Here we have 11 crystals of space group P2_1, and we want the one whose density is 5.3 g/cm³, give or take 0.3 g/cm³. The density of each candidate gets calculated with r2SCAN in the unnamed code, one after the other. Each candidate comes with a known mean atomic mass:

```
candidate  mean atomic mass (u)
Re2SiGe                     118
ZrSiN2O                      33
NiPdSiGe                     66
NiRuGe2                      76
Zn2SiGeN4                    36
HfSiN2O                      50
Ni2SiGe                      55
Mn2SiGe                      53
TiSiN2O                      24
VP2O7                        22
Si3GeC2                      30
```

Here is what guides the choice: among crystals of space group P2_1, a higher mean atomic mass mostly goes with a higher density, going by earlier results. Our first calculation is for Si3GeC2, which comes to 3.8 g/cm³. Below the target. Next is Zn2SiGeN4, whose mean atomic mass is higher at 36 u, giving 5.3 g/cm³. So this is the crystal we were looking for.